The aim is to find the pressure at which La2InAgSb4 (P-4m2) attains a volume per atom of 27.04 Å³ (tolerance 0.10 Å³). Calculations with PBE in VASP are used to answer this. Results can be obtained at 0, 1.5, 3 and 6 GPa. Intermediate or additional settings are not available.

The search begins at 3 GPa, which gives 26.63 Å³. At this stage the result is too low. It is known that pressure lowers the volume per atom. The search therefore moves to 0 GPa, where the value is 28.14 Å³. A straight line through the last two runs reaches the target at about 2.2 GPa. The nearest available setting, 1.5 GPa, gives 27.32 Å³. Although the target of 27.04 Å³ lies between the results for the neighbouring settings 1.5 GPa and 3 GPa, neither is within the tolerance. The closest result belongs to 1.5 GPa, namely 27.32 Å³. By linear interpolation, the target would be reached at approximately 2.1 GPa.